Search over strain along [110] under uniaxial stress for a target uniaxial stress in ScInN2 (P4/mmm)

This entry records the search for the strain along [110] under uniaxial stress at which the uniaxial stress of ScInN2 (P4/mmm) reaches -2.815 GPa, within 0.300 GPa. Each run is a PBEsol calculation performed in VASP. Calculations are available only at the following settings: -1, -0.5, +0.5 and +1 %.

At -0.5 %, the initial calculation yields -1.387 GPa. So far the result is too high. It is known that more stretching needs more tensile stress. The search therefore moves to -1 %, which yields -2.855 GPa. The result is within the tolerance, so no further run is needed. In total, two runs were made.